The question is at which pressure the density of CoRuSi2 (P4mm) reaches 7.473 g/cm³, within 0.020 g/cm³. Calculations with PBE in Quantum ESPRESSO 7.5 answer it. Calculations are available only at 0, 3, 6, 9 and 12 GPa.

The first run, at 3 GPa, gives 7.364 g/cm³. The value so far is too low. Since pressure raises the density, the next setting is 9 GPa, which gives 7.560 g/cm³.

A linear estimate from the last two runs puts the target near 6.3 GPa. The closest setting available is 6 GPa, which gives 7.462 g/cm³. The search thus ends after three runs, the target of 7.473 g/cm³ being met within the tolerance.